**Locating the thickness of a film with (110) faces at which GaN (rock salt) reaches a set surface energy**

We want the thickness of a film with (110) faces at which GaN (rock salt) has a surface energy of 2.028 J/m², to within 0.010 J/m². The runs use PBEsol in VASP. The available settings are 4.5, 7.5, 10.5 and 13.4 Å. There are no runs at any other setting.

At 13.4 Å, the result is 1.944 J/m². We started at one end of the settings and landed too low. So the search continues on the only side left, with 7.5 Å, giving 2.031 J/m². Inside the tolerance. The search finishes after two runs.